The volume per atom required for the pressure of Li2Se (antifluorite) to reach 1.5 GPa, within a tolerance of 0.1 GPa, is located by a series of PBEsol runs in the unnamed plane-wave code. Only the settings 11.936, 13.522, 15.933, 16.627, 16.813, 16.962, 17.246, 17.323, 17.507, 17.771, 17.864, 18.215, 18.578 and 21.267 Å³ were accessible to the calculations.

An initial run at 17.246 Å³ yields 0.5 GPa.

The current value was too low. Given that a smaller volume means a higher pressure, a run at 13.522 Å³ was carried out, and 15.0 GPa was found.

From a straight line through the two most recent results, the target is expected at about 16.989 Å³. At 16.962 Å³, the nearest available setting, 1.2 GPa is obtained.

The results at 13.522 Å³ and 16.962 Å³ lie on either side of the target, so 16.627 Å³ is chosen next. It yields 2.0 GPa.

The target is estimated at roughly 16.836 Å³ by a straight line through the last two points. The calculation is performed at the nearest available setting, 16.813 Å³, giving 1.5 GPa.

The target of 1.5 GPa is thus met within the tolerance, and no further runs were required.